# Finding a target change in volume per atom among strontium-doped crystals

The question here was which of the 10 strontium-doped crystals reaches a change in volume per atom of 1.644 % to within 0.200 %. I used PBEsol in the unnamed code and calculated the candidates one after the other. The table below lists the distance to the site's neighbours of each candidate, taken from earlier calculations.

```json
[
  {"candidate": "MoP", "crystal structure": "WC type", "defect": "Sr-doped, cell of 36 atoms", "mean distance to neighbours (Å)": 2.6219},
  {"candidate": "Ba2ZrO4", "crystal structure": "I4/mmm", "defect": "Sr-doped, cell of 35 atoms", "mean distance to neighbours (Å)": 2.8071},
  {"candidate": "K4ZnP2", "crystal structure": "R-3m", "defect": "Sr-doped, cell of 28 atoms", "mean distance to neighbours (Å)": 3.5841},
  {"candidate": "Ba2MgAs2", "crystal structure": "Cmc2_1", "defect": "Sr-doped, cell of 30 atoms", "mean distance to neighbours (Å)": 3.2494},
  {"candidate": "BaCaW2O8", "crystal structure": "I-4", "defect": "Sr-doped, cell of 48 atoms", "mean distance to neighbours (Å)": 2.6127},
  {"candidate": "MgVO2", "crystal structure": "C2/m", "defect": "Sr-doped, cell of 32 atoms", "mean distance to neighbours (Å)": 2.3157},
  {"candidate": "LaN3O6", "crystal structure": "R3m", "defect": "Sr-doped, cell of 50 atoms", "mean distance to neighbours (Å)": 2.6465},
  {"candidate": "BaTiO3", "crystal structure": "P4mm", "defect": "Sr-doped, cell of 40 atoms", "mean distance to neighbours (Å)": 2.7824},
  {"candidate": "BaCaTi2O6", "crystal structure": "Amm2", "defect": "Sr-doped, cell of 40 atoms", "mean distance to neighbours (Å)": 2.7759},
  {"candidate": "InSb", "crystal structure": "zinc blende", "defect": "Sr-doped, cell of 32 atoms", "mean distance to neighbours (Å)": 3.1362}
]
```

Among strontium-doped crystals, a larger distance to the site's neighbours mostly goes with a smaller change in volume per atom, according to earlier results. This helped me decide which candidate to try.

I started with Sr-doped BaTiO3, which gave -0.828 %. This was too low, so I chose a crystal with a smaller distance to the site's neighbours next: Sr-doped BaCaW2O8, whose distance to the site's neighbours is 2.6127 Å. It gave 1.300 %. Since the result was below the target, I moved to a smaller distance to the site's neighbours and tried Sr-doped MgVO2 (2.3157 Å), which gave 4.523 %. In the end, the search gave no crystal in the range I needed. My results and the search rule placed the wanted distance to the site's neighbours between 2.3157 Å and 2.6127 Å, and none of the candidates still open to me has a value there. The nearest result I obtained belongs to Sr-doped BaCaW2O8, with 1.300 %.